### Ca2TaBiO6 (I4/m): pressure required for a target lattice parameter a

For Ca2TaBiO6 (I4/m), the aim is a lattice parameter a of 5.567 Å, within 0.007 Å, by adjusting the pressure. Each run is calculated with LDA in SIESTA 5.4.2. Runs could be performed at 0, 2.5, 5 and 10 GPa and at no other settings.

The search starts at 0 GPa, which gives 5.702 Å. It is known that pressure usually shortens the lattice parameters. As the current value is too high, the next run uses 2.5 GPa and gives 5.665 Å. A linear estimate from the last two runs puts the target near 9.1 GPa. The closest setting available is 10 GPa, which gives 5.569 Å. The search thus ends after three runs, the target of 5.567 Å being met within the tolerance.